Calculations with PBEsol in VASP were used to find at which share of S replaced by Te the band gap of PtSeS (single layer) came to 1.392 eV, within 0.020 eV. No runs were possible at settings other than 0, 33.3, 66.7 and 100 %.

The first run, at 66.7 %, gave 1.194 eV. The value was below the target. With only one run the direction was unknown, so a second run followed at 100 %, giving 1.015 eV.

The straight line through the two latest points met the target at about 30 %. At 33.3 %, the nearest available setting, the result was 1.395 eV. This met the target within the tolerance. In all, three runs were made.

The table below lists all runs described above, in the order in which they were made.

| share replaced (%) | band gap (eV) |
|---|---|
| 66.7 | 1.194 |
| 100 | 1.015 |
| 33.3 | 1.395 |